## Search among crystals of three elements for a target electron mean free path at 300 K

Which of 11 crystals of three elements has an electron mean free path at 300 K of 4 nm, within 1 nm? The electron mean free path at 300 K is calculated with PBEsol in the unnamed plane-wave code, one candidate at a time.

The table lists the Fermi velocity of every candidate, taken from earlier calculations.

```
candidate  structure  mean Fermi velocity (×10⁵ m/s)
Ti2AlRu       P4/mmm                           2.236
TaSiC2          R-3m                           6.715
Zr2CN            R3m                           4.476
InNiAu2        I-4m2                           6.646
TaSiGe          I4mm                           7.890
TaNbAg2       P4/mmm                           4.947
Ti2CN           R-3m                           6.140
AgAu2Sn       P4/mmm                          10.121
La2SiGe         Amm2                           3.074
Hf2InC          R-3m                           6.198
HfNbN           P3m1                           3.587
```

The search is guided by earlier results for crystals of three elements, in which a higher Fermi velocity mostly came with a longer electron mean free path at 300 K.

The first candidate is TaSiGe. Its electron mean free path at 300 K comes out as 14 nm. The result exceeds the target. Next comes Ti2AlRu, whose Fermi velocity is lower at 2.236 ×10⁵ m/s. Result: 2 nm. A straight line through the two latest results gives a Fermi velocity of about 3.178 ×10⁵ m/s. La2SiGe comes nearest with 3.074 ×10⁵ m/s, and its result is 4 nm. This matches 4 nm within the tolerance. The search ends here.